Finding the strain along [0001] under uniaxial stress at which Ru (hcp) reaches a target transverse strain

Target: a transverse strain of 0.23 % ± 0.05 % for Ru (hcp). Runs with PBEsol in VASP 6.6.1 vary the strain along [0001] under uniaxial stress until the target is met. Runs are possible only at -2, -1, +1 and +2 %.

Starting at −2 %, the calculation returns 0.52 %.

Because a crystal that is stretched in one direction usually shrinks across it, a value that is too high calls for a step toward +1 %. That run yields −0.23 %.

By a straight line through the two latest runs, the target falls at about −0.8 %. The closest setting, −1 %, yields 0.25 %.

The result is close enough to the target of 0.23 %. The search stops here.

Here are the runs, listed in the order in which they were carried out.

| strain (%) | transverse strain (%) |
|---|---|
| −2 | 0.52 |
| 1 | −0.23 |
| −1 | 0.25 |